Here the task is to find the biaxial strain in the (110) plane that brings the minimum direct gap of BaTiO3 (cubic perovskite) to 3.747 eV, with a tolerance of 0.020 eV. The runs are done with GLLB-SC in GPAW. Before these calculations, the structures had been relaxed with another method, namely PBEsol. Runs are possible at -4.5, -3, -1.5 and 0 %, and at no other settings.

At -4.5 % I obtain 3.370 eV. Since the first run sat at the edge of the range and fell short, I can only move in one direction. I take -3 % and obtain 3.560 eV.

Drawing a straight line through the last two results, I expect the target near -1.5 %. I take the closest available setting, -1.5 %, and get 3.706 eV. The value moved towards the target without reaching it, so I go further, to 0 %. It gives 3.817 eV. Between -1.5 % and 0 % there is no further setting to try, and the target 3.747 eV lies between their results. Neither result is within the tolerance. I take -1.5 % as the closest, giving 3.706 eV, and estimate by a straight line that -0.9 % would hit the target.

Here I summarise all of the runs above, keeping the order in which I made them.

```
strain (%)  minimum direct gap (eV)
-4.5                          3.370
-3                            3.560
-1.5                          3.706
0                             3.817
```